**Adjustment of the density of Ga3AlAs4 (P3m1) by strain along [0001] under uniaxial stress**

The aim is to determine the strain along [0001] under uniaxial stress for which Ga3AlAs4 (P3m1) attains a density of 4.77 g/cm³, within a tolerance of 0.01 g/cm³. The calculations are carried out in SevenNet with SevenNet-0+D3(BJ). Calculations are available only at the following settings: 0, +1.2, +2.4 and +3.6 %.

A first calculation at 0 % returns 4.86 g/cm³. So far the result is too high. It is known that stretching a crystal usually lowers its density. The search therefore moves to +2.4 %, which yields 4.80 g/cm³. The straight line defined by the last two runs meets the target at approximately +3.6 %. The next run is therefore made at +3.6 %, the nearest available setting, giving 4.77 g/cm³. This lies within the tolerance around the target of 4.77 g/cm³, and the search ends after three runs.